The strain along [100] under uniaxial stress is sought at which W3Mo (P2/m) has a volume per atom of 15.97 Å³ within 0.01 Å³. Each run is an EAM calculation in LAMMPS. Settings other than -1.5, -0.75, 0, +0.75 and +1.5 % are not available.

First run: 0 %, with 15.87 Å³. The current value is too low. It is known that stretching a crystal usually gives it more volume, so the search moves to +0.75 % and obtains 15.92 Å³. A linear estimate from the last two runs puts the target near +1.50 %. The closest setting available is +1.5 %, which gives 15.97 Å³. The target 15.97 Å³ is met within the tolerance, which ends the search after three runs.